## Tuning the minimum direct gap of ScAlGaInO6 (Cm) by biaxial strain in the (001) plane

For ScAlGaInO6 (Cm), I need the biaxial strain in the (001) plane that brings the minimum direct gap to 3.83 eV, within 0.03 eV. The runs use r2SCAN in GPAW. All structures had been relaxed with PBEsol first. I have no settings other than -1.2, 0, +1.2 and +2.4 % to work with.

I begin with +2.4 % and get 3.24 eV. Since the first run sat at an extreme setting and gave too low a value, only one direction is left to search. The next run used 0 %. It gave 3.66 eV. A linear estimate gives about -1.0 %. I take -1.2 %, the nearest setting, and get 3.85 eV. That is within the tolerance, so I stop here.